Task: find the share of C replaced by Ge that gives Sc2C (CdI2 type) a density of states near the Fermi level of 0.831 states/eV per atom, within 0.005 states/eV per atom. The answer comes from PBEsol calculations done in the unnamed code. Only 0, 5.56, 11.11 and 25 % are possible as settings for the runs.

The search starts at 5.56 %. The result is 0.843 states/eV per atom. The result is too high, but a single run does not show the direction. The next run, at 25 %, gives 0.938 states/eV per atom. The value moved in the wrong direction. A run on the opposite side, at 0 %, gives 0.828 states/eV per atom. That lies within the tolerance around the target of 0.831 states/eV per atom. The search stops here. Between the runs, the value would be exactly 0.831 states/eV per atom at about 1.11 %, by interpolation.

For reference, the runs described so far are listed below in their original order.

```
share replaced (%),DOS within 0.4 eV of the Fermi level (states/eV per atom)
5.56,0.843
25,0.938
0,0.828
```